## Screening films with (001) faces that contain chlorine for a given electron affinity

This search runs through 12 films with (001) faces that contain chlorine one at a time, calculating the electron affinity with PBEsol in Quantum ESPRESSO 7.5, until one gives 1.763 eV within 0.100 eV.

From earlier calculations, the mean nearest-neighbour distance is known for each candidate. The values are:

| candidate | crystal structure | film | mean nearest-neighbour distance (Å) |
|---|---|---|---|
| KCl(001) | rock salt | 12.5 Å | 3.10 |
| Na5Br2Cl3(001) | C2/m | 12.8 Å | 2.76 |
| BaCl2(001) | Pnma | 18.7 Å | 3.05 |
| NaCl(001) | rock salt | 11.2 Å | 2.78 |
| CaCl2(001) | Pnnm | 10.3 Å | 2.64 |
| AgCl(001) | rock salt | 5.4 Å | 2.66 |
| InAgCl2(001) | – | 9 Å, Ag at the surface | 2.63 |
| Sr2Ca3Cl10(001) | – | 10 Å, Sr at the surface | 2.71 |
| BiSeCl(001) | Pnma | 15.0 Å | 2.81 |
| InAuCl2(001) | – | 9 Å, Au at the surface | 2.42 |
| Ca3Mg2Cl10(001) | – | 10 Å, Mg at the surface | 2.48 |
| CsCl(001) | rock salt | 3.5 Å | 3.44 |

Among films with (001) faces that contain chlorine, a larger mean nearest-neighbour distance has mostly gone with a smaller electron affinity in earlier results. The search uses this as a guide. For KCl(001), the first candidate, the electron affinity is 1.216 eV. Below target, so the next candidate is BaCl2(001), with a smaller mean nearest-neighbour distance of 3.05 Å. It gives 1.539 eV. The result falls short of the target. Next comes NaCl(001), whose mean nearest-neighbour distance is smaller at 2.78 Å. Result: 1.694 eV. The crystal meets the criterion, so no further candidate is needed. Total: three runs.